Goal: a density of 8.89 g/cm³ for LuS (rock salt), within 0.02 g/cm³, set by biaxial strain in the (001) plane. All runs are WC calculations in SIESTA 5.4.2. Only the following settings are available for runs: -0.75, 0, +0.75 and +1.5 %.

At 0 %, the result is 9.13 g/cm³. The value is too high. Since stretching a crystal usually lowers its density, the next run uses +0.75 %, which gives 9.01 g/cm³. The last two runs, joined by a straight line, meet the target at roughly +1.50 %. The next run is at +1.5 %: 8.89 g/cm³. The result lies within the tolerance, and no further runs are needed.